LDA calculations in GPAW 26.7.0 are used to find the pressure at which MgTiO3 (P4mm) has a mean nearest-neighbour distance of 1.8591 Å, to within 0.0008 Å. Only the settings 0, 5, 10 and 15 GPa are open for runs.

At 0 GPa the calculation gives 1.8639 Å. The value so far is too high. Since pressure usually brings the atoms closer together, the next setting is 5 GPa, which gives 1.8590 Å. This meets the target within the tolerance, and no further runs are needed. Exactly 1.8591 Å corresponds to about 4.90 GPa, by interpolation.